At what biaxial strain in the (010) plane does the density of Ta3Nb2C5 (C2/m) come to 12.13 g/cm³, within 0.04 g/cm³? To find out, we ran PBEsol calculations in GPAW at several settings. The calculations can only be carried out at -2.4, -1.2, 0, +1.2 and +2.4 %, so the answer has to come from among these settings.

A first run at +1.2 % comes out at 11.75 g/cm³.

Our current value is too low. Physics points the way here: stretching a crystal usually lowers its density. Following that, we moved to 0 % and obtained 11.94 g/cm³.

A linear estimate based on the last two runs suggests about -1.2 %, so the next run is at -1.2 %, which comes out at 12.14 g/cm³.

That meets the target: at -1.2 % the value is 12.14 g/cm³, after three runs in total.